We look for the volume per atom at which InP (zinc blende) has a band gap of 1.60 eV, within 0.04 eV. The runs use B3LYP in VASP. The set of settings for which results can be obtained is limited to 23.657, 25.167, 26.174 and 26.677 Å³.

The first run, at 26.677 Å³, gives 1.47 eV. The first run, made at the end of the available range, gave too low a value. This leaves the settings on one side only. Of these, 26.174 Å³ is next, and it yields 1.59 eV. The tolerance is met, so no further run is needed.